The biaxial strain in the (001) plane that brings the in-plane stress of Cs2HgO2 (I4/mmm) to -0.24 GPa ± 0.05 GPa is sought, using PBE in VASP. The available settings are limited to -2, -1, +1 and +2 %. No other values can be run.

The search begins at +2 %, with a result of 0.47 GPa.

The current value is too high, and more stretching needs more tensile stress. The search therefore moves to +1 %. The result there is 0.24 GPa.

A straight line through the last two runs reaches the target near -1.1 %. The nearest available setting, -1 %, gives -0.26 GPa.

This meets the target: -1 % gives -0.26 GPa, after three runs.